Matching a target Young's modulus within crystals that contain yttrium

Aim: find which of 13 crystals that contain yttrium has a Young's modulus of 285 GPa, within 10 GPa. The Young's modulus is calculated with PET-OMat-S in UPET, one candidate at a time.

The formation energy of every candidate is known from earlier calculations:

```
candidate    structure  formation energy (eV/atom)
Y2Ga9InN12          P1                      -0.562
Y3ZnTlAs3P         R3m                      -0.780
Y2ScInN4           R3m                      -1.293
Y3ZnTlAs2P2       Cmm2                      -0.793
ErYZnCd          F-43m                      -0.326
Y2Sc3InAs6          Cm                      -1.129
LiYTe2             R3m                      -1.061
Y2ScN3            Immm                      -1.799
Y2Sc3InN6         C2/m                      -1.496
Y2AlInN4          P3m1                      -1.003
YAl4N5            R-3m                      -1.192
Y2Sc5InN8           Pm                      -1.603
YScGaN3           P3m1                      -1.186
```

Guide for the search: in earlier results for crystals that contain yttrium, the Young's modulus is mostly lower where the formation energy is higher. Start with Y2ScN3. The run gives 296 GPa. The result is too high. Next is a crystal with a higher formation energy: Y2Sc5InN8, with -1.603 eV/atom. It gives 296 GPa. Above the target. Next candidate: Y2Sc3InN6, with a higher formation energy of -1.496 eV/atom. Result: 280 GPa. This crystal meets the target. The search is complete.